The question addressed here is at which biaxial strain in the (001) plane the band gap of SnO2 (rutile) comes to 0.73 eV, allowing a deviation of 0.01 eV. Calculations with PBEsol, run in Quantum ESPRESSO 7.5, are used to answer it. Runs can be carried out at 0, +0.75, +1.5 and +2.25 % and at no other settings.

At 0 %, the starting point, the calculation yields 0.92 eV.

The search began at one end of the settings, where the result turned out too high. Only one direction was left open after that, and the following run, at +1.5 %, gave 0.79 eV.

Drawing a straight line through the two most recent results puts the target at about +2.19 %. The closest setting that can be used is +2.25 %, which gives 0.74 eV.

With this the search was complete, since the result is within the tolerance.